The ionisation energy of InAgI2 (single layer) should come to 5.427 eV (tolerance 0.004 eV). The strain along a shortest lattice vector under uniaxial stress is varied, and each setting is calculated with PBE in GPAW with local orbitals. The available settings are -1.6, -0.8, 0, +0.8 and +1.6 %, and no others can be run.

First run at 0 %: 5.451 eV. The value is above the target. To learn the direction, -0.8 % is tried next and gives 5.425 eV. This meets the target of 5.427 eV. Search ends. By interpolation, the 5.427 eV mark falls near -0.738 %.